This section searches 10 crystals that contain zirconium for one with a density of 4.74 g/cm³. A deviation of 0.20 g/cm³ is allowed. Each candidate is calculated separately with PBE in the unnamed code. The mean atomic mass does not need to be calculated. The table lists it for every candidate.

```json
[
  {"candidate": "ZrHfNbN3 (Imm2)", "mean atomic mass (u)": 67.4},
  {"candidate": "Zr3GeO8 (C222)", "mean atomic mass (u)": 39.5},
  {"candidate": "ZrSi2O6 (C2)", "mean atomic mass (u)": 27.0},
  {"candidate": "ZrZn4Sb2As2 (P4/mmm)", "mean atomic mass (u)": 82.9},
  {"candidate": "LiZrTa (P6_3/mmc)", "mean atomic mass (u)": 93.0},
  {"candidate": "Zr2Si3Ge3C2 (R3m)", "mean atomic mass (u)": 50.9},
  {"candidate": "ZrC (P6_3mc)", "mean atomic mass (u)": 51.6},
  {"candidate": "ZrTi2VO8 (C222)", "mean atomic mass (u)": 30.5},
  {"candidate": "Sr2ZrSnO6 (P4mm)", "mean atomic mass (u)": 48.1},
  {"candidate": "Mg2ZrHfS6 (R3)", "mean atomic mass (u)": 51.1}
]
```

We use a trend to guide the search. For crystals that contain zirconium, earlier results link a higher mean atomic mass to a higher density in most cases.

1. The search begins with ZrSi2O6. Its density is 2.75 g/cm³.
2. This is too low. The next choice is Sr2ZrSnO6, which has a higher mean atomic mass of 48.1 u. Its result is 5.63 g/cm³.
3. Following a linear estimate, the target should lie at a mean atomic mass of about 41.6 u. No remaining crystal is closer to this than Zr3GeO8, at 39.5 u. Its result is 4.81 g/cm³.

This crystal meets the target. No further candidates need to be checked.